Which of 10 crystals of space group P3m1 that contain selenium has a minimum direct gap of 1.068 eV, within 0.040 eV? The minimum direct gap is calculated with LDA in FLEUR MaX-R8.1, one candidate at a time. The crystal structures come from an earlier relaxation with r2SCAN+D3(BJ).

Known values of mean atomic mass for the candidates:

| candidate | mean atomic mass (u) |
|---|---|
| Al2Ga2Se3S | 57.8 |
| Bi5AsTe5Se4 | 138.2 |
| HfSnSe2S2 | 86.5 |
| ZrHfSe2S2 | 82.0 |
| Bi5SbTe5Se4 | 141.4 |
| ScAlSe3 | 61.8 |
| SiSeS | 46.4 |
| PtSnSe3S | 97.1 |
| Sn3Se4S2 | 81.8 |
| W4Se5S3 | 102.2 |

The choice is guided by earlier results for crystals of space group P3m1 that contain selenium: where the mean atomic mass is higher, values of minimum direct gap are mostly lower. Calculated first, Bi5AsTe5Se4 gives 0.151 eV. The value is too low, so Al2Ga2Se3S is tried next for its lower mean atomic mass of 57.8 u. It gives 1.256 eV. Through the last two results, a straight line meets the target near a mean atomic mass of 71.5 u. ScAlSe3, with 61.8 u, is closest of those left and gives 1.085 eV. The search therefore ends here with the crystal sought.